**Finding the share of Cd replaced by Zn that gives Cd5SeS4 (Imm2) a chosen band gap**

The task is to find the share of Cd replaced by Zn at which Cd5SeS4 (Imm2) has a band gap of 1.44 eV, to within 0.05 eV. The calculations use LDA in Quantum ESPRESSO. Before these calculations, the structures were relaxed with a different method, r2SCAN. Only the following settings are available for runs: 0, 20, 60, 80 and 100 %.

The first run, at 60 %, gives 1.08 eV. This is too low, and one run cannot tell us which way to go. A second run at 0 % gives 0.58 eV.

That step led away from the target, so we go to the other side, to 80 %, and find 1.32 eV. A straight line through the last two runs reaches the target at about 93 %. The nearest available setting is 100 %, which gives 1.57 eV. Between 80 % and 100 %, which are adjacent settings, the result crosses the target of 1.44 eV. Neither of them is within the tolerance, however. Of the two, 80 % comes closest with 1.32 eV. Drawing a straight line between the two results, we would expect the target at about 90 %.